## Choosing among crystals that contain potassium to match a set volume per atom

Using PBE+U in VASP, we look through 13 crystals that contain potassium one by one for a volume per atom of 14.5 Å³, within 0.2 Å³.

Below, each candidate is listed with its known mean atomic mass.

\begin{tabular}{lrr}
\hline
candidate & structure & mean atomic mass (u) \\
\hline
K4NiCuF8 & P4/mmm & 30.76 \\
K3FePtO4 & Cmcm & 48.02 \\
Cs2KMnF6 & I4/mmm & 47.38 \\
KZnCrF6 & Imma & 30.05 \\
K3Mn2F9 & P1 & 28.44 \\
K2ZnCrF7 & Imma & 29.87 \\
CsK2MnF7 & P4/mbm & 36.28 \\
KMnCdF6 & Imma & 35.60 \\
KFe2F6 & C2/c & 29.42 \\
K2Mn3Si5O14 & P-1 & 25.31 \\
RbKCr2F8 & Pmmn & 31.71 \\
K2MgMnF6 & P4/mmm & 27.14 \\
K6TiMn2F18 & P-3m1 & 27.20 \\
\hline
\end{tabular}

Among crystals that contain potassium, a higher mean atomic mass has mostly gone with a larger volume per atom in earlier results. We use this to choose the next candidate.

1. The first candidate is K3FePtO4, and its volume per atom comes out as 18.6 Å³.
2. This is above the target, so we move to a crystal with a lower mean atomic mass, namely KZnCrF6 (30.05 u), which gives 15.8 Å³.
3. Since the value is too high, a crystal with a lower mean atomic mass comes next. That is K2Mn3Si5O14, at 25.31 u, and it yields 13.5 Å³.
4. The last two results, taken on a straight line, reach the target at a mean atomic mass of approximately 27.37 u. The candidate closest to this value is K6TiMn2F18 (27.20 u), for which the result is 18.0 Å³.
5. From a straight line through the last two results, the mean atomic mass we want is about 25.73 u. The nearest remaining candidate is K2MgMnF6 (27.14 u), giving 14.4 Å³.

That makes this the crystal we were after, and the search is complete.